Using LDA in VASP 6.6.1, the effective electron mass is calculated for candidates from a set of 13 crystals that contain scandium, one after another, until one reaches 0.460 mₑ within 0.070 mₑ. The atomic positions and cell shapes were optimized in advance with another method, PBEsol. From earlier calculations, the minimum direct gap is known for every candidate. The values are shown below.

```
candidate          structure  minimum direct gap (eV)
MgSc2HfO6                 R3                     4.53
LaScSi2O7                 C2                     4.83
Sc2Al3InN6              P31m                     3.00
LaYSc2O6               I-42m                     3.22
LaLuSc2O6                R32                     3.69
ScAlCu2O4               C2/m                     2.11
YScGa2O6              P2_1/c                     2.25
ScAlO3      cubic perovskite                     2.22
ScAgS2                   R3m                     1.72
ScInN2                 P-4m2                     1.98
YScSi2O7                  C2                     4.83
ScInN2                P4/mmm                     0.94
ScAgSe2                  R3m                     1.27
```

For crystals that contain scandium, earlier results show a general trend: where the minimum direct gap is larger, the effective electron mass is mostly larger. This trend guides the choice.

The first calculation is made for ScInN2 (P4/mmm) and yields 0.121 mₑ.

Since the result is below the target, a crystal with a larger minimum direct gap is chosen next. This is ScAgS2, whose minimum direct gap is 1.72 eV, and its result is 0.642 mₑ.

A linear estimate from the last two results suggests a minimum direct gap of roughly 1.45 eV. The closest remaining candidate is ScAgSe2 (1.27 eV), which yields 0.613 mₑ.

The search ended without a match. Judging from the results so far and the rule that guided the search, the sought crystal should have a minimum direct gap between 0.94 eV and 1.27 eV, but none of the untried candidates falls in that range. The closest result, 0.613 mₑ, belonged to ScAgSe2.